A crystal with a target ionisation energy among films with (110) faces

To find which of 10 films with (110) faces reaches an ionisation energy of 7.1 eV (within 0.1 eV), I ran PBEsol in the unnamed plane-wave code on one candidate after another.

I collected the band gap of the candidates from earlier calculations in this table:

| candidate | crystal structure | film | band gap (eV) |
|---|---|---|---|
| In2AsN(110) | – | 9 Å, N at the surface | 0.2 |
| GaCuSe2(110) | I-42d | 17.7 Å | 0.7 |
| In2SbAs(110) | – | 9 Å, Sb at the surface | 0.6 |
| K2NaAlF6(110) | Fm-3m | 8.6 Å | 5.5 |
| Cd2TeSe(110) | – | 9 Å, Se at the surface | 1.2 |
| SrF2(110) | fluorite | 10.2 Å | 5.6 |
| Ti3Pb2O8(110) | C2/m | 10.6 Å | 2.3 |
| YScInN3(110) | I4mm | 9.4 Å | 0.9 |
| Pb5Te4Se(110) | I4/mmm | 6.4 Å | 0.9 |
| CdTe(110) | zinc blende | 11.5 Å | 1.3 |

Among films with (110) faces, a larger band gap has mostly gone with a higher ionisation energy in earlier results. I relied on that when picking candidates. For In2AsN(110), my first candidate, the ionisation energy is 4.9 eV. That is too low. The next candidate has a larger band gap. It is Ti3Pb2O8(110), at 2.3 eV, and it gives 5.5 eV. The value is too low, so K2NaAlF6(110) is tried next for its larger band gap of 5.5 eV. It gives 7.5 eV. So the search ends without a result this time. Given what I've computed and the rule I followed, a band gap between 2.3 eV and 5.5 eV is what I'd need, but there's no untried candidate left in that range. The value that came closest was that of K2NaAlF6(110), 7.5 eV, and that was after three runs.